Out of 10 bismuth-doped crystals, we want the one with a substitution energy of 1.7 eV, within 0.2 eV. Calculations use r2SCAN in VASP and treat one candidate at a time.

The change in volume per atom of every candidate is already known from previous calculations. The values are collected here:

```
candidate  crystal structure                      defect  change in volume (%)
NaSnP                 P6_3mc  Bi-doped, cell of 24 atoms                  1.63
Sb4Te5Se                 P-1  Bi-doped, cell of 30 atoms                  0.61
Mg2Pd3Si                R-3m  Bi-doped, cell of 24 atoms                  4.94
WN                   WC type  Bi-doped, cell of 36 atoms                  4.95
TaW2MoN4               P-3m1  Bi-doped, cell of 32 atoms                  3.53
Hg2TeS                   R3m  Bi-doped, cell of 28 atoms                  0.28
AlGaTeS2                Imm2  Bi-doped, cell of 30 atoms                  0.29
Si3Sn2C                 P3m1  Bi-doped, cell of 24 atoms                  1.23
SiC                   P6_3mc  Bi-doped, cell of 32 atoms                  4.55
Hf4TiC2N3                R3m  Bi-doped, cell of 30 atoms                  2.64
```

In earlier work on bismuth-doped crystals, crystals with a larger change in volume per atom mostly had a higher substitution energy. We rely on this trend, within bismuth-doped crystals, to pick the next candidate. For Bi-doped SiC, the first crystal we calculate, the substitution energy is 7.0 eV. That is too high, so the next candidate has a smaller change in volume per atom: Bi-doped Si3Sn2C, with 1.23 %. It gives 1.7 eV. This crystal matches the target of 1.7 eV, and the search ends after two runs.